The task is to find, among 15 crystals of four elements, one with a minimum direct gap of 0.5 eV, give or take 0.1 eV. Candidates are calculated one by one with PBE+D3 in Quantum ESPRESSO. Before any of these values were calculated, the structures were relaxed using PBEsol.

For every candidate, the mean atomic mass is known in advance:

```
candidate	structure	mean atomic mass (u)
AlGaIn2O6	Cm	42.23
RbLi2CuO2	I4mm	32.48
Mg3Zn5SeS7	P3m1	43.95
Al2GaIn2N5	R3m	42.34
NaAgBrCl	R3m	61.55
ZnCd2SeS2	Imm2	72.22
Al2Ga2InSb5	Imm2	91.70
Zn3Be2Se2S3	R3m	46.83
Zn5TeSe2S2	R3m	67.66
Al3In4As4P3	R3m	66.63
Li2TlCuO2	I4mm	52.30
KLaSn2O6	I-42m	51.14
SrLi2SnS4	I-42m	43.56
Sr6SiGeO2	Imm2	65.84
K2InAgF6	Fm-3m	41.49
```

Looking at earlier results for crystals of four elements, a higher mean atomic mass generally comes with a smaller minimum direct gap. This trend, limited to crystals of four elements, shapes the search.

First up is Mg3Zn5SeS7: its minimum direct gap comes out at 1.8 eV. That is too high, so the next candidate should have a higher mean atomic mass: Al3In4As4P3, with 66.63 u. It gives 0.5 eV. This is the crystal being sought, so the search ends here.